Calculations with PBEsol+D3(BJ) in GPAW were run one candidate at a time to find which of 11 crystals that contain arsenic had a volume per atom of 25.391 Å³, within 0.700 Å³. For all candidates, the mean atomic mass was available in advance, as listed in the following table.

| candidate | mean atomic mass (u) |
|---|---|
| AlIn2AsN2 (P3m1) | 60 |
| B12AsP (R3m) | 17 |
| B6As (R-3m) | 20 |
| Al2InAs3 (I-4m2) | 66 |
| Ga4SbAsP2 (Amm2) | 67 |
| AlGa2As2N (I-4m2) | 55 |
| Al2BAsP2 (I-4m2) | 34 |
| SrPbAsI (Pmm2) | 124 |
| AlGaIn2As2P2 (Cmm2) | 67 |
| Ga2In2SbAs2P (Pmm2) | 84 |
| Al2GaAs3 (I-4m2) | 58 |

The choice of the next candidate followed earlier results for crystals that contain arsenic, in which a higher mean atomic mass was mostly accompanied by a larger volume per atom.

The first candidate was Al2GaAs3, whose volume per atom came out at 22.372 Å³. Since the value was too low, the next candidate had a higher mean atomic mass. This was Ga4SbAsP2, with a mean atomic mass of 67 u, and it gave 22.439 Å³. Because the last result was too low, Ga2In2SbAs2P, with a higher mean atomic mass of 84 u, was calculated next and gave 25.368 Å³. This was the crystal we had been looking for, and the search ended there.